This section determines the biaxial strain in the (0001) plane that brings the band gap of InAlN2 (P3m1) to 0.888 eV, to within 0.007 eV, using PBEsol+D3(BJ) as implemented in SIESTA. Before these calculations, the structures had been relaxed with PBEsol. Calculations are available only at the settings 0, +1.5, +3 and +4.5 %.

At 0 %, the first calculation yields 0.757 eV. The result of the first run, made at an end of the range, is too low. Only settings on one side are left, and +1.5 % comes next, giving 0.826 eV. From the last two runs, a linear estimate puts the target at roughly +2.8 %. At +3 %, the nearest setting available, the result is 0.870 eV. The last run came closer but fell short, so the setting is moved further, to +4.5 %. This gives 0.891 eV. The result at +4.5 %, 0.891 eV, agrees with 0.888 eV within the tolerance, and the search stops after four runs.